# Screening crystals of three elements by density

The target is a density of 7.48 g/cm³, within 0.20 g/cm³, and the candidates are 9 crystals of three elements. Calculations with PET-MAD-S 1.6 in UPET 0.3.1 are run for one of them at a time. The following table shows the mean atomic mass, which is known for every candidate.

```
candidate,structure,mean atomic mass (u)
In2SbAs,P3m1,106.58
Pb2SbCl,P4/mmm,142.90
TiNbSi4,Amm2,42.19
TaAsO5,Pnma,47.98
Al3Sb2N,Imm2,56.41
Si12GeC3,R3,27.86
AlGa3P4,Amm2,45.01
Pb2TeSe,Imma,155.24
Ti6Al5Ga,C2/m,40.99
```

For crystals of three elements, earlier results suggest that where the mean atomic mass is higher, the density is mostly higher as well. That points us toward the next candidate.

For TiNbSi4, the first candidate, the density is 4.87 g/cm³. Too low. The next candidate, In2SbAs, has a higher mean atomic mass of 106.58 u and gives 5.61 g/cm³. That is too low, so we turn to a crystal with a higher mean atomic mass: Pb2TeSe, whose mean atomic mass is 155.24 u. It gives 7.94 g/cm³. The straight line through the two most recent results meets the target at a mean atomic mass near 145.63 u. So Pb2SbCl is next, at 142.90 u, and it gives 7.46 g/cm³. That settles it: Pb2SbCl, at 7.46 g/cm³, meets the target after four runs.